## Which biaxial strain in the (100) plane gives Sr3Zr3Co2Ni2 (Cm) the wanted volume per atom?

The aim is a volume per atom of 24.1 Å³ for Sr3Zr3Co2Ni2 (Cm), within 0.1 Å³, by changing the biaxial strain in the (100) plane. Each setting was calculated with PET-OMat-S, using UPET. One thing to be aware of is that the setting cannot be varied freely. Runs are possible at -0.5, 0, +0.5 and +1 % and at no other values.

I started at 0 %, which gives 23.8 Å³.

The current result is too low, and stretching a crystal usually gives it more volume. Putting those two together, the next setting to try was +0.5 %. It gave 23.9 Å³.

Moving in the same direction was correct but did not go far enough. At +1 %, further along, the value is 24.1 Å³.

Since this is within the tolerance, the search is finished, with three runs in total.